### NiSi2 (fluorite): pressure required for a given elastic constant C11

We look for the pressure at which NiSi2 (fluorite) has an elastic constant C11 of 217 GPa, within 4 GPa. The runs use PBEsol in Quantum ESPRESSO 7.5. Only the following settings are available for calculation: 0, 4, 8, 12 and 16 GPa.

The search begins at 16 GPa, where the value is 276 GPa. The first run used a setting at one end of the range, and its value was too high. Only settings on one side remain, so the next run uses 12 GPa. It gives 257 GPa.

A straight line through the last two runs reaches the target at about 3.6 GPa. The nearest available setting is 4 GPa, which gives 219 GPa. The tolerance is met, so no further run is needed.